At which pressure does the effective electron mass of Sr2ZrTiO6 (Pmm2) reach 1.415 mₑ, within 0.040 mₑ? Calculations with r2SCAN in GPAW answer this. The accessible settings are limited to 0, 2, 4, 6 and 8 GPa.

Starting at 2 GPa gives 1.597 mₑ.

The result exceeds the target, and one run cannot show the way, so a run at 0 GPa follows. It yields 1.944 mₑ.

The last step moved away from the target, so 4 GPa, on the other side, comes next: 1.396 mₑ.

The result is within the tolerance, so the search stops here, after three runs.